We determine, with PBEsol calculations in Quantum ESPRESSO 7.5, the pressure that brings the elastic constant C11 of GaAs (zinc blende) to 126.32 GPa within 2.00 GPa. Calculations are available only at 0, 2, 4 and 8 GPa.

At 0 GPa, the first run yields 109.78 GPa. Settings on only one side remain after the first run, at an extreme setting, returned a value that is too low. Running 4 GPa next gives 127.49 GPa. This meets the target of 126.32 GPa within the tolerance, and no further runs are needed.